Finding the biaxial strain in the (0001) plane at which Sr3HfTi2O9 (P-3m1) has the desired volume per atom

This search concerns Sr3HfTi2O9 (P-3m1): which biaxial strain in the (0001) plane brings its volume per atom to 12.552 Å³, within 0.050 Å³? Each run is a calculation with PBEsol in VASP. Calculations are possible at -3, -1.5, 0, +1.5 and +3 % and at no other settings.

The initial run at 0 % gives a value of 12.438 Å³. The value obtained is too low. Physically, stretching a crystal usually gives it more volume. The search accordingly proceeds to +1.5 %, with a result of 12.678 Å³. Neither 0 % nor +1.5 % gives a result within the tolerance, although the target of 12.552 Å³ lies between them and no setting exists between the two. Of these, 0 % is closer, with 12.438 Å³. By a straight line between the two results, the target would be reached at about +0.7 %.